Al4NiPt3 (R3) with the biaxial strain in the (0001) plane varied to match a required strain normal to the plane

Task: find the biaxial strain in the (0001) plane that gave Al4NiPt3 (R3) a strain normal to the plane of 2.405 %, to within 0.200 %. The calculations were done with PBEsol in VASP 6.6.1. Calculations were limited to the settings -2.4, -1.2, +1.2 and +2.4 %.

Starting at −1.2 %, we found 1.192 %.

The result so far was too low. Since a crystal that is stretched in a plane usually gets thinner across it, the next run used −2.4 %, which gave 2.474 %.

With the result inside the tolerance around the target of 2.405 %, the search finished after two runs.

Had we wanted exactly 2.405 %, interpolation between the runs suggested a setting of about −2.34 %.